**Selection of a crystal from crystals of three elements by its transverse speed of sound**

Which of 14 crystals of three elements has a transverse speed of sound of 3.4 km/s, within 0.1 km/s? This was determined by calculating the transverse speed of sound of one candidate at a time in the unnamed plane-wave code with PBEsol. For each candidate, mean nearest-neighbour distance is already known from earlier calculations and is listed here:

| candidate | mean nearest-neighbour distance (Å) |
|---|---|
| AlWSe4 (C2/m) | 2.458 |
| LuCo4P2 (P4_2/mnm) | 2.304 |
| Sc5AlN6 (P-3m1) | 2.194 |
| Si2GeSn (Fmm2) | 2.445 |
| GaIn2P3 (P3m1) | 2.447 |
| SnPb6Se7 (R-3m) | 3.034 |
| HfSF2 (P4/mmm) | 2.150 |
| Lu3YO6 (Pm) | 2.210 |
| InNiSb (half-Heusler) | 2.679 |
| In4NiAg (P4/mmm) | 2.692 |
| ZrNbC2 (Pmmn) | 2.247 |
| Rb2PbO2 (P2_12_12_1) | 2.400 |
| NiCuRu2 (P3m1) | 2.516 |
| Cd2AsP3 (C2) | 2.349 |

The choice was guided by a trend seen in earlier results for crystals of three elements: a larger mean nearest-neighbour distance mostly comes with a lower transverse speed of sound.

The first candidate is AlWSe4, for which a transverse speed of sound of 2.3 km/s is obtained. The value is too low. A candidate with a smaller mean nearest-neighbour distance, ZrNbC2 at 2.247 Å, was calculated next and yields 5.2 km/s. A straight line through the last two results puts the target at a mean nearest-neighbour distance of about 2.378 Å. Of the remaining candidates, Rb2PbO2 comes nearest (2.400 Å), and it gives 1.5 km/s. From a straight line through the two most recent results, a mean nearest-neighbour distance of about 2.321 Å is expected to meet the target. LuCo4P2, with 2.304 Å, is nearest among those left and yields 3.4 km/s. This is therefore the crystal that was being looked for, with the target of 3.4 km/s met within tolerance.